Using PBEsol in VASP 6.6.1, I searched for the biaxial strain in the (001) plane at which the calculated maximum zone-centre phonon frequency without LO shift of ZnSe (zinc blende) equals 205.24 cm⁻¹ to within 1.00 cm⁻¹. Calculations can be carried out only at the following settings: -3, -1.5, 0, +1.5 and +3 %.

I began at −1.5 % and obtained 214.86 cm⁻¹. The result is too high, but one point cannot show the direction of change, so I added a run at 0 %. This gave 209.72 cm⁻¹.

From a linear estimate through the last two points, the target should lie at roughly +1.3 %. I chose +1.5 % as the nearest available setting, which gave 205.57 cm⁻¹. The result agrees with the target within the tolerance, and the search was complete after three runs.